### Matching a target effective electron mass within a set of crystals that contain sodium

Among 14 crystals that contain sodium, the goal is an effective electron mass of 0.094 mₑ, within 0.010 mₑ. Candidates are calculated individually with PBEsol using VASP.

Here is the minimum direct gap for each candidate, taken from earlier calculations:

| candidate | structure | minimum direct gap (eV) |
|---|---|---|
| K3NaSe2O8 | P-3m1 | 3.68 |
| NaAlTe2 | I4/mcm | 1.24 |
| Na3Ta2NbB2O12 | Amm2 | 2.41 |
| Cs2NaYCl6 | Fm-3m | 5.04 |
| NaMgHBr2 | Pmmm | 3.82 |
| Na3InF6 | Fm-3m | 4.81 |
| NaAs3H2O9 | P-1 | 2.80 |
| NaYbSe2 | R-3m | 2.82 |
| BaNa2SiTe4 | I-42m | 0.96 |
| Na3YF6 | P2_1/c | 6.61 |
| K2Na2Br2O | I4/mmm | 1.14 |
| Cs2NaYF6 | Fm-3m | 7.08 |
| Na2SnPbI6 | P4/mmm | 0.50 |
| NaH2N | Fddd | 1.88 |

For crystals that contain sodium, earlier results show that those with a larger minimum direct gap mostly have a larger effective electron mass. That helps decide which candidate to try next.

The first candidate is BaNa2SiTe4, with an effective electron mass of 0.365 mₑ. The value is above the target. A crystal with a smaller minimum direct gap is needed, so I took Na2SnPbI6 (minimum direct gap of 0.50 eV), and it gives 0.098 mₑ. With this result the crystal counts as a match for 0.094 mₑ, and no further candidates need to be checked.